# Effect of pressure on the mean nearest-neighbour distance of Ag3AsSe3 (R3c)

The aim is to find the pressure at which the mean nearest-neighbour distance of Ag3AsSe3 (R3c) reaches 2.474 Å, within 0.001 Å. This is determined by calculations with PET-MAD-S 1.6 in UPET 0.3.1. The admissible settings for a run are limited to 0, 1.5, 3, 4.5 and 6 GPa.

Starting at 0 GPa, the calculation gives 2.491 Å. At this stage the result was too high. It is known that pressure usually brings the atoms closer together. Accordingly, the search moved to 3 GPa, where the calculated value was 2.478 Å.

A straight line through the last two runs reaches the target at about 3.9 GPa. The nearest available setting, 4.5 GPa, gives 2.474 Å. This result lies within the tolerance, and the search ended.

The table below lists each run in the sequence in which it was performed.

| pressure (GPa) | mean nearest-neighbour distance (Å) |
|---|---|
| 0 | 2.491 |
| 3 | 2.478 |
| 4.5 | 2.474 |